Determination of the pressure that yields a prescribed mean nearest-neighbour distance in AlBN2 (P-3m1)

A sequence of runs with PBE+D3(BJ) in VASP is carried out to identify the pressure at which the mean nearest-neighbour distance of AlBN2 (P-3m1) equals 1.6528 Å within 0.0006 Å. The settings considered here are restricted to 0, 1.5, 3, 4.5 and 6 GPa.

Starting at 0 GPa, the calculation gives 1.6559 Å. It is known that pressure usually brings the atoms closer together. With the current value too high, the calculation was therefore repeated at 3 GPa, which yielded 1.6495 Å. A straight line through the last two runs reaches the target at about 1.5 GPa. The nearest available setting, 1.5 GPa, gives 1.6525 Å. The result is therefore sufficiently close to the target of 1.6528 Å, and no further runs were needed.